# Finding the pressure that gives Si3GeSn2C4 (R3m) the wanted mean nearest-neighbour distance

Here the target is a mean nearest-neighbour distance of 2.011 Å for Si3GeSn2C4 (R3m), within 0.001 Å, and the quantity we vary is the pressure. Calculations are done with rev-vdW-DF2 in VASP. Keep in mind that calculations are available only at 0, 1.5, 3, 4.5 and 6 GPa, so the answer has to be one of these settings.

A first run at 0 GPa gives 2.024 Å.

So far the result is too high. Recall that pressure usually brings the atoms closer together. Following that, we try 1.5 GPa next and obtain 2.018 Å.

A straight line through the last two runs reaches the target at about 3.2 GPa. The nearest available setting is 3 GPa, which gives 2.011 Å.

The target is met within the tolerance, and the search is complete.